## Screening of crystals that contain lithium for formation energy

Calculations with LDA in Quantum ESPRESSO 7.5 are used to search 12 crystals that contain lithium for a formation energy of -0.9038 eV/atom, within 0.1000 eV/atom. One candidate is calculated at a time. For each candidate, the volume per atom is already known from previous calculations and is listed below.

| candidate | volume per atom (Å³) |
|---|---|
| LiAgO (P6_3/mmc) | 10.491 |
| LiNbO3 (R3c) | 10.162 |
| Li2HfO3 (C2/m) | 10.154 |
| Li4Zn4AsP3 (P-43m) | 15.011 |
| LiHfPd2 (Heusler) | 15.162 |
| LiBr2F (P4/mmm) | 20.142 |
| LiAl2Ru (Heusler) | 12.993 |
| Li2CuSb (P6_3/mmc) | 16.761 |
| Li2SiN2 (I4/mmm) | 12.952 |
| LiF (rock salt) | 7.429 |
| Li2TaNbO6 (R-3) | 10.248 |
| RbLiPb2Cl6 (P4/mmm) | 33.242 |

For crystals that contain lithium, earlier results indicate that the formation energy is mostly higher where the volume per atom is larger. This trend is used to select the next candidate.

The search begins with Li4Zn4AsP3. Its formation energy is calculated as -0.5665 eV/atom.

Since the result exceeds the target, the next candidate should have a smaller volume per atom. This is LiAl2Ru (12.993 Å³), which gives -0.5104 eV/atom.

Against the expected tendency, LiAl2Ru gives a result further from the target. The volume per atom evidently does not determine the outcome on its own, and the search proceeds. To lower the result, the next crystal has a smaller volume per atom: LiAgO, at 10.491 Å³. Its calculation gives -0.9077 eV/atom.

The crystal sought has thus been found after three runs.